The task is to find which of 12 crystals of three elements has a bulk modulus of 130.27 GPa, within 6.00 GPa. The bulk modulus is calculated for one candidate at a time with PBE in the unnamed plane-wave code. The following table gives the volume per atom for each candidate, as obtained in earlier calculations.

```
candidate  structure  volume per atom (Å³)
Zn3Sb2P4       P-43m                 24.23
ZrTeO          P2_13                 18.83
Al2SbP          P3m1                 25.19
ZnGeAs2        I-42d                 23.47
Ti6NbN7         R-3m                  9.75
AlIn2As3        P3m1                 27.46
Ag3SI             R3                 24.08
Nb6BiSb         Pm-3                 18.97
CuAuSn2        P-6m2                 21.51
Na3CuI4        P-43m                 40.57
Al2RhRu      Heusler                 13.48
Si2Ge3Sn       I-4m2                 24.36
```

Among crystals of three elements, a larger volume per atom has mostly gone with a lower bulk modulus in earlier results, and the search uses this to choose the next candidate.

Our first calculation, for AlIn2As3, gives a bulk modulus of 49.52 GPa.

The target lies above this result, so the search continues with Nb6BiSb, which has a smaller volume per atom of 18.97 Å³. It yields 164.96 GPa.

The linear estimate from the last two results is a volume per atom of about 21.52 Å³. We take CuAuSn2, the nearest candidate left with 21.51 Å³, and obtain 75.30 GPa.

After three runs, the workflow stops without finding a suitable crystal. The earlier results and the search rule point to a volume per atom between 18.97 Å³ and 21.51 Å³. No candidate left to try lies in that interval, and the nearest value we obtained was 164.96 GPa, for Nb6BiSb.